# Matching a wanted change in volume per atom within zirconium-doped crystals: a computational search

Using Quantum ESPRESSO 7.5 with PBE, we calculate the change in volume per atom of 11 zirconium-doped crystals, one at a time, until one reaches −2.0 % within 0.2 %.

From earlier calculations, the candidates have the following values of distance to the site's neighbours.

| candidate | crystal structure | defect | mean distance to neighbours (Å) |
|---|---|---|---|
| ScInN2 | R-3m | Zr-doped, cell of 32 atoms | 2.2676 |
| InHF2 | P4/mmm | Zr-doped, cell of 32 atoms | 1.9854 |
| ScPt3 | Cu3Au type | Zr-doped, cell of 32 atoms | 2.8346 |
| AlGaIn2O6 | R3 | Zr-doped, cell of 40 atoms | 2.1112 |
| YAl2N3 | P-3m1 | Zr-doped, cell of 24 atoms | 2.2124 |
| YTaO4 | P2/c | Zr-doped, cell of 24 atoms | 2.2939 |
| YSc5N6 | C2/m | Zr-doped, cell of 36 atoms | 2.2514 |
| Ta3NbN4 | Pmm2 | Zr-doped, cell of 32 atoms | 2.2866 |
| NbBiO4 | P2/c | Zr-doped, cell of 24 atoms | 2.1227 |
| ScAlGa2N4 | P3m1 | Zr-doped, cell of 32 atoms | 2.0709 |
| TiFeSb | half-Heusler | Zr-doped, cell of 24 atoms | 2.6442 |

Earlier results for zirconium-doped crystals show that those with a larger distance to the site's neighbours mostly have a smaller change in volume per atom, which guides our choice among them.

The first candidate is Zr-doped YSc5N6, with a change in volume per atom of 0.0 %. The value is above the target. The next candidate should have a larger distance to the site's neighbours. Zr-doped YTaO4 has 2.2939 Å, and it gives −2.1 %. The search ends here, since this crystal is the one that matches −2.0 %.